## The pressure at which ScS (rock salt) reaches a given bulk modulus

Using PBEsol in VASP, we look for the pressure that gives ScS (rock salt) a bulk modulus of 138 GPa, within 2 GPa. For this question the available settings are 0, 2.5, 5 and 7.5 GPa, and the answer must be drawn from among them.

We begin at 0 GPa and obtain 111 GPa. Because the opening run used a setting at the end of the range and fell short, every remaining candidate lies on a single side of it. We take 5 GPa next and obtain 132 GPa. By a linear estimate from the two latest runs the target lies at about 6.4 GPa, so the next run is made at 7.5 GPa, the nearest setting available. It gives 142 GPa. No available setting reaches 138 GPa within the tolerance. The target lies between the results for the neighbouring settings 5 GPa and 7.5 GPa, but neither result is close enough. The closer of the two is 7.5 GPa, with 142 GPa. A straight line between the two results reaches the target at about 6.5 GPa.

Taken together, the runs just described form the sequence shown in the table below.

| pressure (GPa) | bulk modulus (GPa) |
|---|---|
| 0 | 111 |
| 5 | 132 |
| 7.5 | 142 |